Calculations with r2SCAN+D3(BJ) in VASP are used to find the pressure at which the minimum direct gap of GaN5O14 (I-4) matches 2.24 eV, with a tolerance of 0.02 eV. Runs were possible at 0, 1.5, 3 and 4.5 GPa only, and the discussion below is confined to these settings.

A first run is made at 0 GPa, yielding 2.06 eV. The value obtained at the extreme setting used first is too low. This leaves only the settings on one side to be examined, beginning with 3 GPa, for which the calculation gives 2.35 eV.

From the last two runs, a linear estimate gives about 1.9 GPa. Of the available settings, 1.5 GPa lies closest, and it yields 2.25 eV. This is sufficiently close to the target value of 2.24 eV, and the search ends here.